One candidate at a time, calculations with MACE-MPA-0+D3(BJ) in MACE determine the shear modulus until one of 13 crystals of 5 elements gives 45 GPa within 3 GPa.

Each candidate already has a calculated volume per atom from earlier work, listed here:

```
candidate             volume per atom (Å³)
ScZn2Al2InO8 (C2/m)                 11.071
Zn3In3AsP2Te3 (Cm)                  27.468
TiSi2GeN4O2 (P1)                    13.119
Al4Ga2In2Te3Se5 (Pm)                27.971
BaSrZrSnO6 (P4/mmm)                 14.445
Y2ScCu2AgO6 (C2)                    15.007
ZrHfSiGeO8 (I-4m2)                  11.451
BaZrHfSnO6 (Fmm2)                   14.840
In3Sb3Te4SeS4 (Cm)                  27.056
AlGa3In2Sb3As3 (Cm)                 27.438
AlInBAs2P (C222_1)                  20.574
ZrHfSiGeO8 (I-4)                    10.256
MgAl2Ga2CdO8 (Imm2)                 10.603
```

Earlier results for crystals of 5 elements show that those with a larger volume per atom mostly have a lower shear modulus. This guides the choice of candidates. Starting with AlGa3In2Sb3As3, the search obtains 25 GPa. The value is too low, so AlInBAs2P, with a smaller volume per atom of 20.574 Å³, comes next and gives 30 GPa. The result falls short of the target. The search moves to a smaller volume per atom and takes Y2ScCu2AgO6 (15.007 Å³), which gives 33 GPa. Since the value lies below the target, the search picks TiSi2GeN4O2, whose volume per atom of 13.119 Å³ is smaller. It gives 47 GPa. This crystal meets the target of 45 GPa, so no further candidate follows.